AlTl3 (P-6m2): setting the density by pressure

Our goal here: a density of 9.7 g/cm³ for AlTl3 (P-6m2), within 0.1 g/cm³, by choosing the right pressure. All runs are done with PBE in SIESTA 5.4.2. The settings we are able to run are 0, 0.5, 1 and 2 GPa, and no others.

At 0.5 GPa, our first calculation gives 9.4 g/cm³. It helps to remember that pressure raises the density. Our value is too low, so 2 GPa is the next setting on the right side, and it gives 9.8 g/cm³. That falls within the tolerance, so the search is finished.